Screening films that contain palladium for a given surface energy

Which of 8 films that contain palladium has a surface energy of 1.841 J/m², within 0.030 J/m²? The surface energy is calculated with LDA in the unnamed plane-wave code, one candidate at a time. Earlier calculations supply the mean nearest-neighbour distance for all candidates, which are listed here.

| candidate | crystal structure | film | mean nearest-neighbour distance (Å) |
|---|---|---|---|
| Co3Pd2PtO6(100) | C2/m | 12.7 Å | 1.84 |
| PdPtSi2(010) | Pmc2_1 | 11.9 Å | 2.38 |
| LaPd2As2(100) | I4/mmm | 12.7 Å | 2.60 |
| ThPd2Si2(100) | I4/mmm | 6.3 Å | 2.52 |
| NiPdGe2(010) | Pmc2_1 | 17.8 Å | 2.37 |
| NiPdSi2(010) | P2_1/m | 8.4 Å | 2.26 |
| Pd2Si(10-10) | P-62m | 22.2 Å | 2.41 |
| Co2Ni2Pd(110) | I4mm | 5.3 Å | 2.39 |

For films that contain palladium, earlier results show that the surface energy is mostly lower when the mean nearest-neighbour distance is larger, so the next candidate is chosen with that in mind.

The search starts with Co3Pd2PtO6(100), which gives 2.473 J/m².

Too high, so the search moves to a larger mean nearest-neighbour distance. NiPdSi2(010), at 2.26 Å, gives 1.961 J/m².

By a straight line through the last two results, the target lies at a mean nearest-neighbour distance of roughly 2.36 Å. Next is NiPdGe2(010) (2.37 Å), with a result of 1.845 J/m².

Its result matches the target of 1.841 J/m² within the tolerance, and the search stops after three runs.